### Screening crystals that contain lead by formation energy

The aim is to find, among 15 crystals that contain lead, one whose formation energy comes to −0.7567 eV/atom, within 0.1000 eV/atom. I ran LDA in Quantum ESPRESSO for one candidate at a time. Each candidate is listed below with its mean atomic mass, known in advance.

```
candidate,structure,mean atomic mass (u)
PbSO3,P2_1/m,57
GeSn5Pb4,Imm2,149
BaZr2PbO6,P4/mmm,62
Pb4Te3Se,R-3m,161
Sn3Pb4Se7,R-3m,124
ZrTiPb2O6,Amm2,65
Mg2HfPbO6,Amm2,53
Y6GaPbC2,P4/mmm,83
BaHf2PbO6,P4/mmm,80
CdPbTe2,P3m1,144
Pt3PbS4,Pmmm,115
ScPb3S4,Pm-3m,99
PbSeO3,P2_1/m,67
ZrTiPb2O6,I4mm,65
ZrTiPb2O6,P4mm,65
```

For crystals that contain lead, the earlier data suggest a pattern: the mean atomic mass and the formation energy mostly rise together. So when I needed a higher formation energy, I looked at candidates with a higher mean atomic mass.

I calculated BaZr2PbO6 first. The result was −3.2149 eV/atom.

Since the result was too low, the next candidate needed a higher mean atomic mass. I chose CdPbTe2, with 144 u, and got −0.1829 eV/atom.

From a linear estimate through the last two results, the target lies near a mean atomic mass of 128 u. The closest remaining candidate is Sn3Pb4Se7, at 124 u. It gave −0.4901 eV/atom.

That is too high, so I moved to a crystal with a lower mean atomic mass: ScPb3S4, at 99 u. It gave −0.8141 eV/atom.

The value is close enough to −0.7567 eV/atom, so this crystal is the one I wanted, found after four runs.